Which of the crystals of space group R-3m has the wanted mean nearest-neighbour distance?

Using r2SCAN in the unnamed plane-wave code, we calculate the mean nearest-neighbour distance of 13 crystals of space group R-3m one at a time until one comes to 2.876 Å, within 0.040 Å.

Each candidate comes with a known mean atomic mass, as listed below.

```
candidate	mean atomic mass (u)
CdPbSe2	119.39
Al2Cu3Ag3	71.03
MgCN2	16.08
Sr3V2O8	37.90
Cs4TiGeCl12	59.86
Cs4GeSnCl12	63.80
GeSnSe2	87.32
CdAg2	109.38
Ge4TeS3	64.29
KYS2	48.03
ZrVC2	41.55
Hg2BiBr	172.52
Ca2N	31.39
```

To choose the next candidate, we rely on a trend seen in earlier results for crystals of space group R-3m: a higher mean atomic mass mostly comes with a larger mean nearest-neighbour distance.

Our first choice is Ca2N. Its mean nearest-neighbour distance is 2.418 Å. Too low, so we move to a higher mean atomic mass and try Al2Cu3Ag3 (71.03 u). Its result is 2.588 Å. That is too low, so next comes a crystal with a higher mean atomic mass: GeSnSe2, whose mean atomic mass is 87.32 u. It gives 2.878 Å. The value agrees with the target within the tolerance, and the search is complete after three runs.